### In search of the right biaxial strain in the (001) plane: the volume per atom of Cs2Pb2Br3Cl3 (P-4m2)

Using PBE in GPAW, I looked for the biaxial strain in the (001) plane at which the volume per atom of Cs2Pb2Br3Cl3 (P-4m2) equals 41.183 Å³ to within 0.100 Å³. I could only run the calculations at 0, +1, +2 and +3 %, so the answer has to come from those settings.

My first run, at 0 %, gives 40.539 Å³.
So far the value was too low. It is well established that stretching a crystal usually gives it more volume, so the next setting to try was +1 %, and it gave 41.226 Å³.
That is close enough to the target of 41.183 Å³, so the search ends after two runs.